Target: volume per atom of MgVO2 (C2/m) equal to 9.39 Å³ within 0.01 Å³, varying strain along [100] under uniaxial stress. Method PBEsol, code VASP. The setting can only take the values -1, 0, +1 and +2 %.

Starting at 0 % gives 9.29 Å³.

Current result: too low. Stretching a crystal usually gives it more volume, so the correction points one way, and +2 % is the next run. It gives 9.40 Å³.

The target was 9.39 Å³, and this result is within the tolerance, which ends the search.